Finding the biaxial strain in the (0001) plane for a target density in Ta2Nb3C5 (R-3m)

This search concerns Ta2Nb3C5 (R-3m) and its density. The target is 10.223 g/cm³, with a tolerance of 0.010 g/cm³. The setting to vary is the biaxial strain in the (0001) plane, and the runs use PBE in Quantum ESPRESSO. Calculations are available only at -1, -0.5, 0, +0.5 and +1 %.

We begin with a run at 0 %. This gives 10.353 g/cm³. The current value is too high. From physics, stretching a crystal usually lowers its density. The search therefore moves to +1 %. This run gives 10.221 g/cm³. This value is close enough to 10.223 g/cm³. The search ends after two runs.